## MgCdTe2 (P-4m2): finding the strain along [001] under uniaxial stress that gives the wanted volume per atom

For MgCdTe2 (P-4m2), which strain along [001] under uniaxial stress gives a volume per atom of 35.21 Å³? A result within 0.01 Å³ counts. We find out with PET-OMat-S in UPET. Pick from -2.4, -1.6, -0.8 and 0 %. Those are the only settings we can run.

First run: at 0 %, we get 35.41 Å³.

With the value too high, we look to what we know: stretching a crystal usually gives it more volume. This points to −1.6 %, which gives 35.29 Å³.

Using a straight line through the last two runs, we expect the target near −2.67 %. The closest setting is −2.4 %, and it gives 35.21 Å³.

This is close enough to the target of 35.21 Å³, and we stop after three runs.